Among 10 crystals of the Cu3Au type that contain platinum, we seek one with a minimum optical phonon frequency of 110.5 cm⁻¹ to within 2.0 cm⁻¹, calculating the minimum optical phonon frequency with PBEsol in the unnamed code for one candidate at a time.

Previously computed values of the bulk modulus are collected for all candidates in the following table.

| candidate | bulk modulus (GPa) |
|---|---|
| YPt3 | 196 |
| Co3Pt | 236 |
| AlPt3 | 254 |
| MnPt3 | 250 |
| Ni3Pt | 238 |
| NiPt3 | 271 |
| TiPt3 | 267 |
| Cu3Pt | 200 |
| NbPt3 | 279 |
| TaPt3 | 290 |

The choice of candidates is guided by the observation, from earlier results for crystals of the Cu3Au type that contain platinum, that a higher bulk modulus tends to coincide with a lower minimum optical phonon frequency.

The first candidate, AlPt3, gives a minimum optical phonon frequency of 103.4 cm⁻¹.

Since the result lies below the target, the next candidate should have a lower bulk modulus. The choice is Ni3Pt (238 GPa), giving 159.7 cm⁻¹.

The last two results, joined by a straight line, point to a bulk modulus of about 252 GPa. Among the candidates left, MnPt3 is nearest, with 250 GPa, and gives 125.0 cm⁻¹.

The search concludes without identifying a suitable crystal. The data gathered so far, together with the search criterion, place the required bulk modulus in the range 250 GPa to 254 GPa, yet no candidate still awaiting calculation lies in this range. The nearest value, 103.4 cm⁻¹, belongs to AlPt3.